Searching among crystals that contain nitrogen for a given minimum direct gap

Among 12 crystals that contain nitrogen, the aim was to find one with a minimum direct gap of 2.48 eV, within 0.10 eV. Each candidate was calculated separately with BLYP in VASP 6.6.1. The following table lists the candidates with their mean atomic mass, which did not need to be calculated.

| candidate | mean atomic mass (u) |
|---|---|
| ZrCdN2 (P3m1) | 57.91 |
| Al4CN2O (I-42m) | 20.49 |
| B2PN (P3m1) | 16.65 |
| MgCN2 (R-3m) | 16.08 |
| AgPN2 (I-42d) | 41.71 |
| ZrZnN2 (P3m1) | 46.15 |
| Sc3AlN4 (P4/mmm) | 27.23 |
| Al2GaN3 (P-3m1) | 27.62 |
| MgZrN2 (P3m1) | 35.89 |
| CuBC4N4 (P-43m) | 17.84 |
| BN (zinc blende) | 12.41 |
| Zr3Hf3N8 (R-3m) | 65.80 |

Earlier results showed a trend for crystals that contain nitrogen: those with a higher mean atomic mass mostly had a smaller minimum direct gap. This guided which candidate was tried. I started with MgCN2, which gave 4.68 eV. Because the result was too high, the search turned to a higher mean atomic mass. MgZrN2, with a mean atomic mass of 35.89 u, gave 2.97 eV. The last two results, joined by a straight line, pointed to a mean atomic mass of about 41.57 u. The next candidate was therefore AgPN2, with 41.71 u, and it gave 2.54 eV. This crystal was therefore the one sought, found after three runs.